## Finding a wanted maximum instantaneous d-shell moment among crystals that contain tin

The task is to identify, from 10 crystals that contain tin, a crystal whose maximum instantaneous d-shell moment equals 3.866 μB within 0.100 μB. I proceed candidate by candidate, calculating the maximum instantaneous d-shell moment with PBEsol+DMFT in w2dynamics. Before these calculations, I relaxed the structures with a different method, r2SCAN. The calculations assume a paramagnet at 600 K. The following table summarises the maximum lasting d-shell moment of each candidate, taken from calculations carried out earlier.

```
candidate  structure  max. lasting moment of a d shell (μB)
CuPd2Sn      Heusler                                  0.000
Ni2CuSn3        R-3c                                  0.060
NiSn       NiAs type                                  0.043
MnCo2Sn      Heusler                                  3.569
Nb4Sn3        I4/mmm                                  0.124
FeSn          P6/mmm                                  1.579
NiAu5Sn6         R-3                                  0.048
MnAg2Sn      Heusler                                  3.802
TiSn       NiAs type                                  0.128
MoSnO4        I4_1md                                  1.758
```

To choose among the candidates, I rely on a trend seen in earlier results for crystals that contain tin: where the maximum lasting d-shell moment is larger, the maximum instantaneous d-shell moment is mostly larger as well.

A first calculation, for Ni2CuSn3, gives 0.968 μB.

As the value is too low, I went on to MnAg2Sn, whose maximum lasting d-shell moment of 3.802 μB is larger. The calculation gives 3.871 μB.

The search is over: this is the crystal that meets the target of 3.866 μB.